At what biaxial strain in the (001) plane does the density of ZnCd3Te2Se2 (Pm) reach 5.852 g/cm³, to within 0.007 g/cm³? We answer this with calculations using PBEsol in VASP 6.6.1. In this exercise the calculations can be carried out only at the settings -2.25, -1.5, -0.75 and 0 %, so the answer must be chosen from among these values.

We begin at 0 % and obtain 5.725 g/cm³. At this stage the value is too low. It is known that stretching a crystal usually lowers its density, and so the setting −1.5 % should bring the value closer to the target. The run gives 5.812 g/cm³. Drawing a straight line through the last two results, we expect the target near −2.19 %. We therefore run at −2.25 %, the closest setting available, and obtain 5.856 g/cm³. This falls within the tolerance, and with it the search ends after three runs in all.